Finding the pressure at which MgSnH3 (Cmcm) reaches the wanted lattice parameter c

For MgSnH3 (Cmcm), I look for the pressure at which the lattice parameter c comes to 4.7956 Å, within 0.0080 Å, using PBEsol in GPAW. The available runs cover 0, 2, 4, 6 and 8 GPa, with nothing in between.

The first run, at 0 GPa, gives 4.8412 Å. At this point the result is too high, and pressure usually shortens the lattice parameters. That points to 4 GPa, and the run there gives 4.7519 Å.

From the last two runs, a linear estimate gives about 2.0 GPa. The nearest available setting is 2 GPa, and there I get 4.7958 Å. This lies within the tolerance, so I stop the search.